### How to pick, from crystals that contain titanium, a crystal with a chosen elastic constant C44

Our question: among 13 crystals that contain titanium, which one has an elastic constant C44 of 67.5 GPa, to within 4.0 GPa? Each candidate is calculated separately with r2SCAN in the unnamed code. Earlier calculations give the formation energy for every candidate, as shown in the following table.

| candidate | formation energy (eV/atom) |
|---|---|
| KLaTi2O6 (Fm-3m) | -3.30 |
| Ti3Ag (Cu3Au type) | 0.12 |
| TiAlRu2 (Heusler) | -0.84 |
| Ti2V2Si4As3P (I4mm) | -0.56 |
| Ba2ZrTiO6 (P4/mmm) | -3.49 |
| Ti3Al2Mo3 (R32) | -0.29 |
| Ti2InGe (P6_3/mmc) | -0.29 |
| ZrTiC2 (P-3m1) | -0.99 |
| ZrTi2NbN4 (P4mm) | -1.70 |
| TiNbMoC2 (R3m) | -0.64 |
| TiNbN2 (P-3m1) | -1.58 |
| TiNb2N3 (P-6m2) | -1.42 |
| Ti2AlCu (P4/mmm) | -0.25 |

When we look at earlier results for crystals that contain titanium, a higher formation energy tends to go with a lower elastic constant C44. That gives us a sensible way to choose.

The first candidate is Ti2V2Si4As3P, and its elastic constant C44 comes out as 98.1 GPa. We are above the target, so we go to Ti3Ag, whose formation energy of 0.12 eV/atom is higher. This gives 6.5 GPa. To bring the value up toward the target, we try Ti3Al2Mo3, with a lower formation energy of -0.29 eV/atom. The result is 68.0 GPa. This crystal matches the target closely enough, and the search is complete.